This search covers 10 crystals that contain cadmium. The goal is a minimum direct gap of 0.90 eV within 0.07 eV, and candidates are calculated one after another using PBE+D3(BJ) in GPAW 26.7.0. Structural relaxation was done separately, with r2SCAN, ahead of the calculations reported here.

The table below gives the known mean atomic mass of each candidate.

```
candidate	structure	mean atomic mass (u)
Cd3TeSeS	Imm2	96
CdTe	zinc blende	120
MgZn2CdO4	Amm2	41
Cd2TeSe	P-4m2	108
Cd2TeSe	P3m1	108
CdAs2	I4_122	87
Cd2TeSe	R3m	108
Mg3Zn3Cd2S8	Cmm2	47
CdSnO3	Pnma	56
CaMg2CdSe4	Cm	65
```

For crystals that contain cadmium, previous results indicate that the minimum direct gap mostly falls as the mean atomic mass rises: a higher mean atomic mass tends to mean a smaller minimum direct gap. The choice of candidate follows this trend.

Starting with Cd3TeSeS, we obtain 0.50 eV.

Too low. We move to a crystal with a lower mean atomic mass, namely CdAs2 (87 u), which gives 0.89 eV.

That meets the requirement, and this crystal is the one the search was after. The search took two runs.